The aim is to find the pressure at which GaInTe2 (I222) attains a lattice parameter c of 8.332 Å (tolerance 0.020 Å). Calculations with PET-OMat-S in UPET 0.3.1 are used to answer this. Calculations are available only at the following settings: 0, 0.5, 1 and 2 GPa.

The first run, at 0 GPa, gives 8.502 Å. At this stage the result is too high. It is known that pressure usually shortens the lattice parameters. The search therefore moves to 1 GPa, where the value is 8.329 Å. The target is thereby reached within the tolerance, which ends the search after a total of two runs.